## Finding the biaxial strain in the (001) plane that gives GaAl3N4 (P-43m) a target mean nearest-neighbour distance

Which biaxial strain in the (001) plane brings the mean nearest-neighbour distance of GaAl3N4 (P-43m) to 1.9067 Å, within 0.0009 Å? PBEsol calculations in VASP 6.6.1 give the answer. We can run at -1.6, -0.8, 0, +0.8 and +1.6 % only.

First run at -0.8 %: 1.8971 Å.
Because stretching a crystal usually moves its atoms apart, a value that is too low points to 0 % as the next setting. It gives 1.9018 Å.
A straight line through the last two runs reaches the target at about +0.83 %. The nearest available setting, +0.8 %, gives 1.9063 Å.
The target, 1.9067 Å, is reached within tolerance, so the search ends here after three runs.